### The strain normal to the plane of V3Ga3N8 (P-6) as the biaxial strain in the (0001) plane is varied

Using UPET and PET-OMAD-S, we look for the biaxial strain in the (0001) plane at which the calculated strain normal to the plane of V3Ga3N8 (P-6) equals −1.60 %, allowing a deviation of 0.20 %. You are limited to the settings -2, -1, +1 and +2 %, and no runs can be made at values in between.

The first calculation, at +1 %, yields −0.82 %. Since the value is too high and a crystal that is stretched in a plane usually gets thinner across it, there is no need to test settings on the other side. The next run, at +2 %, produces −1.51 %. This meets the target of −1.60 % within the tolerance, and the search is complete.